The question here is at which strain along [100] under uniaxial stress the transverse strain of CuBiSCl2 (Cmcm) reaches -0.52 %, within 0.08 %. We answer it with PBE+D3(BJ) calculations in GPAW. The calculations are restricted to the following settings: -2, -1, +1 and +2 %.

At -1 %, the starting point, the result is 0.40 %. Because a crystal that is stretched in one direction usually shrinks across it, a result that is too high tells us which side of the range to try next. We therefore choose +1 % and obtain -0.37 %. The last step went the right way but not far enough, so the next run is at +2 %, further on. It gives -0.76 %. Since the settings +1 % and +2 % are neighbours and their results bracket the target of -0.52 % without either falling within the tolerance, no available setting satisfies the requirement. The closest is +1 %, which gives -0.37 %. A straight-line estimate puts the target at about +1.4 %.